## Search for a target maximum zone-centre phonon frequency without LO shift among crystals of space group Fm-3m

The target was a maximum zone-centre phonon frequency without LO shift of 260.5 cm⁻¹, within 30.0 cm⁻¹, and the candidates were 10 crystals of space group Fm-3m. I calculated them one at a time with PBE in VASP. The table below lists the volume per atom of each candidate, taken from earlier calculations.

\begin{tabular}{lr}
\hline
candidate & volume per atom (Å³) \\
\hline
YTl2AuCl6 & 30.615 \\
Cs2LiLuCl6 & 29.177 \\
AuSn3 & 25.101 \\
K3Sb & 39.226 \\
ScTaGe2O6 & 13.120 \\
K2PtCl6 & 27.812 \\
Ba2ScNbO6 & 14.238 \\
Ca2FeH6 & 9.620 \\
Cs2CdHgCl6 & 30.931 \\
SrTi2PbO6 & 12.377 \\
\hline
\end{tabular}

I relied on a trend seen in earlier results for crystals of space group Fm-3m: a larger volume per atom mostly came with a lower maximum zone-centre phonon frequency without LO shift. I started with K2PtCl6, which gave 328.1 cm⁻¹. Too high, so I moved to a larger volume per atom and tried Cs2LiLuCl6, whose volume per atom is 29.177 Å³. The result was 271.1 cm⁻¹. Since that was close enough to 260.5 cm⁻¹, this crystal was the one sought.